At which biaxial strain in the (001) plane does the volume per atom of Ca6As2Br3Cl3 (Pmmm) reach 27.28 Å³, within 0.10 Å³? This is answered with PBEsol calculations in GPAW 26.7.0. The available settings are limited to -4.5, -3, -1.5 and 0 %.

The search begins at 0 %, with a result of 27.59 Å³. Current result: too high. Because stretching a crystal usually gives it more volume, the search moves to -3 %. Result: 26.17 Å³. The results at -3 % and 0 % enclose the target, so -1.5 %, which lies between them, is tried next. Result: 26.87 Å³. The search ends without a match. Settings -1.5 % and 0 % are adjacent and bracket the target of 27.28 Å³. Neither result is within tolerance. Closest: 0 %, with 27.59 Å³. A straight line between them gives about -0.6 %.